## Adjustment of strain along [11-20] under uniaxial stress to set the band gap of AlPO4 (P3_121)

At which strain along [11-20] under uniaxial stress does the band gap of AlPO4 (P3_121) come to 5.65 eV, within 0.01 eV? Runs with PBEsol in Quantum ESPRESSO 7.5 were made to find out. No runs were possible between or beyond the listed settings, which were -1.5, 0, +1.5 and +3 %.

The first run, at 0 %, gave 5.68 eV. Too high so far. One run alone could not show the direction, and a second was made at -1.5 %, with 5.70 eV. The wrong way: a run on the other side, at +1.5 %, gave 5.65 eV. With this the target was reached within the tolerance. The search took three runs in total.